Suppose we need the mean nearest-neighbour distance of Ga3InSb4 (R3m) to be 2.578 Å, within 0.005 Å. We find the pressure that achieves this by calculating with vdW-DF-C09 in SIESTA at one setting after another. Only a fixed set of settings is available for the runs, namely 0, 2, 4 and 8 GPa.

Our first calculation is at 4 GPa. The result is 2.625 Å.

The result so far is too high. Since pressure usually brings the atoms closer together, the next setting should lie on the side that corrects this, so we ran 8 GPa, which gave 2.578 Å.

This meets the target within the tolerance, and the search stops here. All together, two runs were made.